Target: a band gap of 0.66 eV, within 0.10 eV. Candidates: 10 crystals of three elements. Method: HSE06 in VASP 6.6.1, one crystal per run. The structures used here were first relaxed with r2SCAN. The tabulated values were then calculated on those fixed structures. For each candidate the mean atomic mass is known in advance. The values are as follows.

| candidate | structure | mean atomic mass (u) |
|---|---|---|
| Ga3In2As5 | R3m | 81.3 |
| FePdO2 | R-3m | 48.6 |
| ZnSnTe2 | R-3m | 109.8 |
| Pb2SeS | P4/nmm | 131.4 |
| Si5Ge6Sn3 | R3m | 66.6 |
| Hf2InC | P6_3/mmc | 121.0 |
| BaMg2As2 | I4/mmm | 67.2 |
| VPO5 | C2/c | 23.1 |
| MgZn3S4 | P-43m | 43.6 |
| YCuO2 | P6_3/mmc | 46.1 |

In earlier results for crystals of three elements, candidates with a higher mean atomic mass mostly showed a smaller band gap. That trend guides the selection here. The calculation for BaMg2As2, our first candidate, returns 1.13 eV. Since the value is too high, the next choice is Ga3In2As5, whose mean atomic mass of 81.3 u is higher. It yields 0.59 eV. This is close enough to the target, and the search among the candidates ends here after two runs.